Among 9 crystals that contain gallium, one with a minimum direct gap of 0.6 eV (tolerance 0.1 eV) is sought. Candidates are calculated one after the other with HSE06 in the unnamed code. The crystal structures used here had been relaxed beforehand with r2SCAN.

Known values of the mean atomic mass for the candidates are collected in this table.

```json
[
  {"candidate": "Ga2O3", "structure": "R3m", "mean atomic mass (u)": 37},
  {"candidate": "Ga7Sb2As2P3", "structure": "R3m", "mean atomic mass (u)": 70},
  {"candidate": "LiGaS2", "structure": "I-42d", "mean atomic mass (u)": 35},
  {"candidate": "GaBiO3", "structure": "I4/mcm", "mean atomic mass (u)": 65},
  {"candidate": "GaIn2As3", "structure": "I-4m2", "mean atomic mass (u)": 87},
  {"candidate": "GaIn4Sb3As2", "structure": "Cm", "mean atomic mass (u)": 104},
  {"candidate": "AlGa2AsP2", "structure": "Imm2", "mean atomic mass (u)": 51},
  {"candidate": "GaAgO2", "structure": "I-42d", "mean atomic mass (u)": 52},
  {"candidate": "Al2GaInP4", "structure": "P-4m2", "mean atomic mass (u)": 45}
]
```

In earlier results for crystals that contain gallium, crystals with a higher mean atomic mass were mostly found to have a smaller minimum direct gap. This is taken into account when selecting the next candidate. A first calculation, for Ga2O3, yields 3.8 eV. To bring the value down, we go to a higher mean atomic mass. The candidate GaIn2As3, at 87 u, gives 0.5 eV. It matches the target of 0.6 eV within the tolerance, and the search stops after two runs.